Finding the biaxial strain in the (0001) plane that gives Si2GeSn2 (R3m) a chosen in-plane stress

We want the in-plane stress of Si2GeSn2 (R3m) to come to 1.3 GPa, give or take 0.2 GPa, by changing the biaxial strain in the (0001) plane. Each run is a calculation with PET-MAD-S 1.6 in UPET 0.3.1. Only the following settings are available for runs: -2, -1, +1 and +2 %.

Starting at −2 %, we find −2.7 GPa. Here more stretching needs more tensile stress. With the value so far too low, that places the next run at −1 %, and the result there is −1.3 GPa.

The linear estimate from the last two runs is about +0.9 %. The nearest setting we can use is +1 %, and it yields 1.2 GPa. That is within the tolerance, and the search is complete.